For SiC (wurtzite), the question is which biaxial strain in the (0001) plane gives an electronic permittivity of 7.144 within 0.008. It is answered with PBE calculations, run in Quantum ESPRESSO. For this question the available settings are 0, +1, +2 and +3 %. No other values can be computed.

A first run is made at +1 %. It gives 7.097. The value is below the target, and a single run does not show which way to go. A second run at 0 % gives 7.053.

Drawing a straight line through the two latest points puts the target at roughly +2.1 %. At +2 %, the nearest available setting, the result is 7.149. Since this falls within the tolerance, the search is complete after three runs.